# Finding the pressure that gives Ga2TeSe (P3m1) a chosen volume per atom

Our target is a volume per atom of 24.70 Å³ for Ga2TeSe (P3m1), with a tolerance of 0.20 Å³. The setting we vary is the pressure, and each run uses r2SCAN+D3(BJ) in VASP. In this workflow the setting can take the values 0, 2, 4 and 6 GPa and nothing in between.

The first run, at 0 GPa, gives 27.38 Å³. The next run uses 4 GPa. It was chosen because the value so far is too high and because pressure lowers the volume per atom. The result is 24.72 Å³. The result is within the tolerance, which ends the search.